# Screening of crystals that contain sulfur for a target effective hole mass

Of 10 crystals that contain sulfur, one is sought whose effective hole mass comes to 0.68 mₑ, within 0.02 mₑ. Each candidate is calculated in turn with PBE+D3(BJ) in VASP. From earlier calculations, the candidates have the following values of band gap:

```
candidate          band gap (eV)
ZrSn2SeS5 (P3m1)             0.6
ZrHfSe2S2 (P3m1)             0.4
Zn2SO4 (P2/c)                2.5
Cu2WSe2S2 (Cmm2)             0.9
SbAsSeSI2 (Pm)               1.2
ZrSnS4 (P3m1)                0.9
WMo3S8 (Cm)                  0.8
Pd3P2S8 (P-3m1)              1.4
SbAsS2I2 (P2_1/m)            0.9
Hf3SeS5 (R3)                 0.8
```

The search is guided by a trend seen in earlier results for crystals that contain sulfur: where the band gap is larger, the effective hole mass is mostly larger as well.

First comes ZrSnS4. Its effective hole mass is 0.81 mₑ. The value is too high. With a smaller band gap of 0.6 eV, ZrSn2SeS5 is next and gives 0.63 mₑ. The value is too low. With a larger band gap of 0.8 eV, WMo3S8 is next and gives 0.68 mₑ. Its result meets the target of 0.68 mₑ within the tolerance, and the search among the crystals ends.